BaSr2Ti3O9 (P4/mmm): biaxial strain in the (100) plane required for a given density

The aim was to find the biaxial strain in the (100) plane at which the density of BaSr2Ti3O9 (P4/mmm) reached 5.43 g/cm³, within 0.01 g/cm³. This was determined by calculations with PBEsol in VASP. At no setting other than 0, +1, +2 and +3 % was a run possible.

At 0 %, the starting point, the result was 5.51 g/cm³. It was known that stretching a crystal usually lowers its density. As the value was too high, +2 % was chosen next, and it gave 5.36 g/cm³. The straight line through the two most recent results crossed the target near +1.1 %. At +1 %, the nearest available setting, the result was 5.43 g/cm³. This met the tolerance, and the search stopped after three runs.